This section determines the biaxial strain in the (100) plane for which the in-plane stress of Mg2SiSnN4 (I-4) is -6.157 GPa within 0.500 GPa. All runs use MACE-MPA-0+D3(BJ) in MACE 0.3.16. Runs are available at -3, -1.5, +1.5 and +3 % and at no intermediate or further settings.

The run at +3 % is the first and gives 4.904 GPa.

Because more stretching needs more tensile stress, a value that is too high indicates which side to search. The next setting was -1.5 %, and the result was -2.885 GPa.

From the last two runs, a linear estimate gives roughly -3.4 %. The next run is therefore at -3 %, the nearest possible setting, and gives -6.053 GPa.

This meets the target within the tolerance. The search stops here, with three runs made in total.